A search among crystals of space group Cmc2_1 for a given volume per atom

The task is to find, among 11 crystals of space group Cmc2_1, one with a volume per atom of 11.979 Å³ ± 0.700 Å³. Candidates are calculated one by one with PBEsol in VASP. The candidates and their known mean atomic mass are as follows:

| candidate | mean atomic mass (u) |
|---|---|
| Mg2PN3 | 20 |
| Ti2SeN2 | 41 |
| Sc2AlN3 | 26 |
| Pt4Si3Ge | 117 |
| MoSbP | 83 |
| Ba2PbBi2 | 180 |
| Zn2CdTe3 | 104 |
| Al2InAs3 | 66 |
| Ge2As2O | 62 |
| AlIn2N3 | 50 |
| TaAlO4 | 45 |

Earlier results for crystals of space group Cmc2_1 show that a higher mean atomic mass mostly goes with a larger volume per atom. This guides the choice among the candidates.

The first candidate is AlIn2N3. Its volume per atom comes out at 13.561 Å³.

The result is above the target, so a crystal with a lower mean atomic mass comes next. This is Ti2SeN2, with 41 u. Its result is 18.204 Å³.

The rule of thumb fails for Ti2SeN2, since the result moved away from the target. More than the mean atomic mass plays a role. The search goes on. Since the value exceeds the target, the next candidate was chosen with a lower mean atomic mass. This is Mg2PN3, at 20 u, and the result was 10.806 Å³.

A straight line through the last two results puts the target at a mean atomic mass of about 23 u. Of the candidates left, Sc2AlN3 is closest, at 26 u. It gives 12.121 Å³.

This crystal is the one sought. No further candidates need checking.